The task is to find which of 11 crystals of space group P3m1 that contain sulfur has a minimum direct gap of 2.40 eV, within 0.07 eV. The minimum direct gap is calculated one candidate at a time with LDA in GPAW 26.7.0.

From earlier calculations, the volume per atom of each candidate is already known:

```
candidate,volume per atom (Å³)
W2SeS3,17.629
WMoTeS3,18.498
Zn2Be2SeS3,16.866
Zn3CdS4,19.715
Cd8SeS7,24.124
Zn3CdSeS3,20.397
Zn3BeSeS3,18.016
Zn5HgS6,19.371
Cd2SeS,25.318
MgCdHgS3,23.396
Al3Ga5S8,20.810
```

For crystals of space group P3m1 that contain sulfur, earlier results suggest a trend: the volume per atom and the minimum direct gap tend to move in opposite directions, so those with a larger volume per atom mostly have a smaller minimum direct gap. This guides which one to pick.

The first candidate is Cd8SeS7, and its minimum direct gap comes out at 0.61 eV.

That is too low, so the next candidate should have a smaller volume per atom: Zn2Be2SeS3, with a volume per atom of 16.866 Å³. It gives 2.41 eV.

This crystal is the answer, since its result is within the tolerance of the target.